# Screening crystals of three elements for a chosen degree of spin polarisation near the Fermi level

One at a time, 8 crystals of three elements are calculated with RPBE in SIESTA 5.4.2 until one has a degree of spin polarisation near the Fermi level of 45.11 %, within 3.00 %.

The volume per atom of the candidates, taken from earlier calculations, is listed below.

```
candidate         structure  volume per atom (Å³)
Co4AgRh                 P-6                  13.2
TiVO4                  Cmmm                  10.6
VMnO4                  Cmmm                  10.0
MnFePt6              P4/mmm                  15.4
BaIrO3     cubic perovskite                  13.8
FeCo2Ni              P4/mmm                  11.6
TiTaO4                 Cmmm                  11.7
CaRuO3     cubic perovskite                  12.4
```

Among crystals of three elements, a larger volume per atom mostly goes with lower values of degree of spin polarisation near the Fermi level, according to earlier results. The search uses this.

1. For FeCo2Ni, the first candidate, the degree of spin polarisation near the Fermi level is 75.17 %.
2. This is above the target. A candidate with a larger volume per atom should help, and BaIrO3 has one, at 13.8 Å³. Its result is 26.33 %.
3. By a straight line through the last two points, the target lies at a volume per atom near 13.0 Å³. The closest candidate left, Co4AgRh at 13.2 Å³, yields 68.33 %.

After three runs, the search ends without a match. The volume per atom sought lies between 13.2 Å³ and 13.8 Å³, and none of the remaining candidates has a value there. The nearest was BaIrO3's, at 26.33 %.